Which of 15 films with (110) faces has a band gap of 0.820 eV, within 0.100 eV? The band gap is calculated with r2SCAN+D3(BJ) in the unnamed plane-wave code, one candidate at a time.

The table lists the mean nearest-neighbour distance of each candidate, taken from earlier calculations.

| candidate | crystal structure | film | mean nearest-neighbour distance (Å) |
|---|---|---|---|
| Ga2InN3(110) | – | 10 Å, In at the surface | 1.9569 |
| SnO2(110) | rutile | 10.2 Å | 2.0150 |
| TiSi2(110) | Fddd | 8.2 Å | 2.4870 |
| Ti4Al5Ag(110) | P4/mmm | 6.0 Å | 2.7619 |
| Li2VO2F(110) | C2/m | 7.9 Å | 1.9043 |
| LaSe(110) | rock salt | 17.0 Å | 3.0030 |
| AlGa2N3(110) | – | 10 Å, Al at the surface | 1.8723 |
| Mg2V2O7(110) | C2/m | 5.0 Å | 1.7588 |
| Zr3Si(110) | P4_2/n | 7.7 Å | 2.7544 |
| Zr4AgAu(110) | P4/mmm | 4.6 Å | 2.8375 |
| ZnCN2(110) | I-42d | 9.3 Å | 1.3923 |
| TiAlCu2(110) | Heusler | 6.3 Å | 2.5544 |
| GaAlP2(110) | I-42d | 5.8 Å | 2.3287 |
| InCuSe2(110) | I-42d | 10.2 Å | 2.4206 |
| Sr2SnO4(110) | Cmce | 13.0 Å | 2.1365 |

The choice is guided by earlier results for films with (110) faces. In these, a larger mean nearest-neighbour distance mostly accompanies a smaller band gap.

Sr2SnO4(110) is calculated first and gives a band gap of 2.934 eV. The value lies above the target. Next comes Zr4AgAu(110), which has a larger mean nearest-neighbour distance, namely 2.8375 Å, and gives 0.000 eV. A straight line through the last two results puts the target at a mean nearest-neighbour distance of about 2.6416 Å. Of the remaining candidates, TiAlCu2(110) is nearest, with 2.5544 Å. It gives 0.000 eV. A value below the target calls for a smaller mean nearest-neighbour distance. The choice is GaAlP2(110), whose mean nearest-neighbour distance is 2.3287 Å, and its result is 0.773 eV. This crystal fulfils the condition. The search ends after four runs.